The goal is a density of states near the Fermi level of 0.243 states/eV per atom for CaIn2 (P6_3/mmc), within 0.020 states/eV per atom. We vary the share of In replaced by Ag and calculate with LDA in CP2K. Structural relaxation was done separately, with r2SCAN. Calculations are available only at 0, 4.17, 8.33 and 25 %.

We start at 0 %. This gives 0.193 states/eV per atom.

The search began at an end of the available settings. That result falls short of the target. The next candidate is 4.17 %, on the only side left. It yields 0.237 states/eV per atom.

It matches the target of 0.243 states/eV per atom within the tolerance. No further runs are needed.